Finding a specified band gap among crystals of space group Pa-3

Among 8 crystals of space group Pa-3, we seek one whose band gap equals 1.39 eV within 0.05 eV. The band gap is computed with GLLB-SC in GPAW 26.7.0, for a single candidate per run. The crystal structures had been relaxed with PBE before these calculations. We already know the mean atomic mass of all candidates, as listed here.

| candidate | mean atomic mass (u) |
|---|---|
| HfS2 | 80.9 |
| RuSe2 | 86.3 |
| MgF2 | 20.8 |
| RuS2 | 55.1 |
| ZnSe2 | 74.4 |
| ZnS2 | 43.2 |
| RuTe2 | 118.8 |
| SnO2 | 50.2 |

Previous results for crystals of space group Pa-3 suggest a rule we can use here: a higher mean atomic mass mostly comes with a smaller band gap. We pick candidates accordingly.

We start with RuSe2 and obtain a band gap of 1.09 eV. Since we are below the target, we move to a lower mean atomic mass. HfS2, at 80.9 u, gives 1.42 eV. This value matches the target of 1.39 eV, so the crystal is the one sought, and we stop here.